Picking a crystal by effective electron mass from among crystals that contain silicon

Which of these 11 crystals that contain silicon has an effective electron mass of 0.312 mₑ? We accept anything within 0.010 mₑ and check candidates one by one with r2SCAN+rVV10 calculations in VASP 6.6.1. The crystal structures were relaxed beforehand with PBE, and these calculations start from those structures. We start from what earlier calculations tell us about the minimum direct gap of each candidate:

| candidate | structure | minimum direct gap (eV) |
|---|---|---|
| Si2CO6 | C222 | 6.546 |
| Zr5SiN8 | F-43m | 1.272 |
| SiGeSn2O8 | Pm | 1.801 |
| CdSi2SnO7 | C2 | 3.341 |
| SiGeO4 | C222_1 | 4.890 |
| SiO2 | P3_121 | 6.417 |
| Hf5SiN8 | F-43m | 1.558 |
| TiSi3C4 | P3m1 | 1.600 |
| SiCO4 | P4/nbm | 1.875 |
| Cd2SiSnN4 | Pc | 0.908 |
| Ba2HfSi2O8 | P4bm | 4.863 |

Earlier results for crystals that contain silicon show that those with a larger minimum direct gap mostly have a larger effective electron mass, and we use this to guide the choice.

The first candidate is CdSi2SnO7, which gives 0.366 mₑ.

The result exceeds the target, so a smaller minimum direct gap is needed. SiCO4 has 1.875 eV and gives 0.307 mₑ.

This is the crystal we were looking for, so the search ends here.